For Si (diamond), the biaxial strain in the (111) plane is to be found at which the volume per atom equals 20.428 Å³ to within 0.070 Å³. The question is answered by calculations with modified Tersoff, using LAMMPS. No settings other than -1.5, 0, +1.5 and +3 % were considered in the calculations.

The value obtained in the first run, at 0 %, is 20.002 Å³.

The next run used +1.5 %, which gave 20.465 Å³. This setting was chosen on the side indicated by physics, since stretching a crystal usually gives it more volume and the preceding value was too low. This value lies within the tolerance, so the search was concluded after two runs.